Which of 10 crystals of space group I4/mmm has a density of 8.783 g/cm³, within 0.300 g/cm³? The density is calculated with optB88-vdW in VASP, one candidate at a time.

Already known for every candidate is its mean atomic mass, given here.

| candidate | mean atomic mass (u) |
|---|---|
| Co | 58.9 |
| Hf2Ag | 155.0 |
| Ca2ZnN2 | 34.7 |
| Ba2SnO4 | 65.3 |
| W2Mo | 154.5 |
| WSi2 | 80.0 |
| HfNb2N3 | 67.7 |
| Zr2Ag | 96.8 |
| Cu2Pt | 107.4 |
| NbGe2 | 79.4 |

The choice is guided by earlier results for crystals of space group I4/mmm: where the mean atomic mass is higher, the density is mostly higher too.

For Cu2Pt, the first candidate, the density is 13.482 g/cm³. Above target, so the search moves to a lower mean atomic mass: Co at 58.9 u gives 8.951 g/cm³. This crystal is the one sought, matching 8.783 g/cm³. The search ends after two runs.